We have 8 aluminium-doped crystals that contain germanium and want one with a maximum gap near the Fermi level of 0.433 eV, allowing 0.100 eV. Calculations with r2SCAN in VASP are made for one candidate at a time. Below is the distance to the site's neighbours of each candidate, taken from earlier calculations.

| candidate | crystal structure | defect | mean distance to neighbours (Å) |
|---|---|---|---|
| GeSnN2 | Ima2 | Al-doped, cell of 32 atoms | 1.92 |
| TiSi2GeO8 | Pm | Al-doped, cell of 48 atoms | 1.88 |
| Si7Ge4Sn | Cm | Al-doped, cell of 36 atoms | 2.43 |
| Ge2TeSe | P3m1 | Al-doped, cell of 36 atoms | 2.76 |
| MgGeP2 | I-42d | Al-doped, cell of 32 atoms | 2.35 |
| Si2GeSnO8 | P1 | Al-doped, cell of 24 atoms | 1.74 |
| Si3Ge3N8 | C2 | Al-doped, cell of 28 atoms | 1.85 |
| Si7Ge | R3m | Al-doped, cell of 32 atoms | 2.42 |

To choose the next candidate, we use a trend seen in earlier results for aluminium-doped crystals that contain germanium: where the distance to the site's neighbours is larger, the maximum gap near the Fermi level is mostly smaller. Starting with Al-doped MgGeP2, we obtain 1.751 eV. This is too high, so we turn to a crystal with a larger distance to the site's neighbours: Al-doped Ge2TeSe, whose distance to the site's neighbours is 2.76 Å. It gives 0.530 eV. The search is finished, since this crystal comes close enough to 0.433 eV. It took two runs.